What share of Cl replaced by Br brings the lattice parameter b of BeCl2 (Ibam) to 9.689 Å, within 0.040 Å? This was settled by calculations with r2SCAN+D3(BJ), using VASP 6.6.1. The settings at which runs are possible are limited to 0, 25, 50, 75 and 100 %.

The search was started at 100 %, where 10.401 Å was obtained. Since the first run already used an extreme setting and its value came out too high, the search could only continue in one direction. The next run was made at 50 %, which gave 10.033 Å. A straight line through the last two runs reaches the target at about 3 %. The nearest available setting, 0 %, was run next and gave 9.683 Å. This agrees with the target of 9.689 Å within the tolerance. In total, three runs were made.